## Finding a crystal with a set volume per atom among crystals that contain zinc

Among 12 crystals that contain zinc, we look for one with a volume per atom of 13.4 Å³ within 0.7 Å³. PBE calculations in VASP handle one candidate after the other.

We already know the mean atomic mass of every candidate, as the following table shows.

```
candidate    structure  mean atomic mass (u)
ZnAl2GeC          P3m1                  40.8
MgZnCd8Se10         Pm                  88.9
MgZn3CdSe5         R3m                  72.8
ZnFe6Ge           P2/m                  59.1
SrZnH4          P4/mmm                  26.2
PrMn2ZnP3         Cmcm                  58.4
Zn5HgO6           P3m1                  52.0
ZnSiSb2          I-42d                  84.2
Zn2SiSnN4          I-4                  41.7
ZnGa4CdO8         C2/m                  41.8
Mg2ZnCdO4         P3m1                  36.3
Mg2ZnCdAgAu      P-6m2                  88.5
```

For crystals that contain zinc, earlier results link a higher mean atomic mass to a larger volume per atom in most cases, and the choice of the next candidate follows this trend.

1. The first candidate is MgZnCd8Se10, with a volume per atom of 28.9 Å³.
2. Too high, so we choose Mg2ZnCdO4, whose mean atomic mass is lower at 36.3 u. Its result is 13.4 Å³.

With this result inside the tolerance, the search is complete.